Which of 10 crystals of space group Cm has a shear modulus of 55.34 GPa, within 5.00 GPa? We calculate the shear modulus for one candidate at a time, with PET-OMat-S in UPET.

We already know the volume per atom of every candidate from earlier calculations. Here they are.

| candidate | volume per atom (Å³) |
|---|---|
| Al2Co4SiGe3 | 13.375 |
| Si2Ge3Sn5 | 29.132 |
| Al2GaB3As6 | 18.449 |
| Hf4TeSe2S5 | 25.149 |
| Si6SnC | 18.766 |
| Ge4TeSe2S5 | 22.150 |
| Ta2NbPO10 | 11.919 |
| Ni2SiGe | 12.883 |
| Zr2Hf4C5N | 12.572 |
| Ti3W3C5 | 11.139 |

Among crystals of space group Cm, a larger volume per atom mostly goes with a lower shear modulus, as earlier results show. This guides our next pick. The first candidate is Al2GaB3As6. Its shear modulus comes out as 60.89 GPa. Too high. Ge4TeSe2S5 has a larger volume per atom, 22.150 Å³. Its result is 9.57 GPa. The linear estimate gives a volume per atom of about 18.849 Å³. Of the crystals left, Si6SnC lies nearest, at 18.766 Å³. We get 52.76 GPa. This is within the tolerance of the target, and the search stops after three runs.